# Finding the biaxial strain in the (0001) plane that gives ZnCdTe2 (R3m) a target density

At which biaxial strain in the (0001) plane does the density of ZnCdTe2 (R3m) reach 5.917 g/cm³, within 0.010 g/cm³? This is answered here by calculations with PBEsol in GPAW 26.7.0. For reference, the available settings are -3, -2, -1 and 0 %, and no others.

The search starts at 0 %, with a result of 5.845 g/cm³. The value so far is too low. Since stretching a crystal usually lowers its density, the next run moves to −2 %, which gives 5.999 g/cm³. A straight line through the last two runs reaches the target at about −0.9 %. The nearest available setting is −1 %, which gives 5.921 g/cm³. That is close enough to the target of 5.917 g/cm³, and the search stops here.